This search looks among 8 crystals that contain oxygen for one with a mean nearest-neighbour distance of 2.24 Å, within 0.02 Å. Candidates are calculated one by one with SevenNet-l3i5 in SevenNet.

The table below gives the mean atomic mass of each candidate, which is already known.

| candidate | mean atomic mass (u) |
|---|---|
| Li2Pd3TeO8 (R-3m) | 42.1 |
| LaIn2BO6 (R32) | 47.5 |
| Sr2LaTaO6 (Pmm2) | 59.1 |
| YNbPb2O6 (Fm-3m) | 69.2 |
| CeNO4 (I4_1/amd) | 36.4 |
| SrCu3Ru4O12 (Im-3) | 43.7 |
| Cs2TaNbO6 (P4/mmm) | 63.6 |
| ZrTiN2O (Cc) | 36.6 |

Earlier results for crystals that contain oxygen show a trend. Those with a higher mean atomic mass mostly have a larger mean nearest-neighbour distance. We use this to guide the choice.

We start with Li2Pd3TeO8, which gives 1.99 Å. The result is below the target. The next choice is Sr2LaTaO6, with a higher mean atomic mass of 59.1 u. It gives 2.11 Å. This is too low, so the next candidate has a higher mean atomic mass: YNbPb2O6, with 69.2 u. It gives 2.23 Å. This is the crystal we were looking for. No more candidates are needed.